Screening crystals that contain arsenic for a target formation energy

To find a formation energy of 0.5839 eV/atom within 0.0500 eV/atom among 15 crystals that contain arsenic, we calculated the candidates one at a time with r2SCAN in GPAW 26.7.0.

Here is the mean atomic mass of every candidate, known beforehand:

| candidate | structure | mean atomic mass (u) |
|---|---|---|
| MgSiSbAs | I2_12_12_1 | 62 |
| In4AsN3 | Cm | 72 |
| Al2In4Sb5As | P3m1 | 100 |
| Al4In2As3P3 | Cm | 55 |
| In5Sb2As3 | C2 | 104 |
| AlAsO4 | P3_121 | 28 |
| AlGa3SbAs3 | R3m | 73 |
| CuAg2AsS4 | Ama2 | 60 |
| Zn2Si2SbAsP2 | P1 | 56 |
| Al8In2As5P5 | Cm | 49 |
| Pt2AsN3 | P2_1 | 85 |
| Nb2AsP | P1 | 73 |
| AlGa2As3 | Pm | 65 |
| Ga4SbAs3 | Cm | 78 |
| WAs2 | Pa-3 | 111 |

Since earlier results for crystals that contain arsenic show a higher mean atomic mass mostly going with a higher formation energy, the search follows that pattern when choosing candidates.

1. A first calculation for Al8In2As5P5 gives a formation energy of -0.6206 eV/atom.
2. That is too low, so next comes a crystal with a higher mean atomic mass: Al2In4Sb5As, at 100 u. It gives -0.2447 eV/atom.
3. Since that is too low, we pick WAs2, whose mean atomic mass is higher at 111 u. Its result is 0.5634 eV/atom.

This crystal is the one we were after, and the search ends.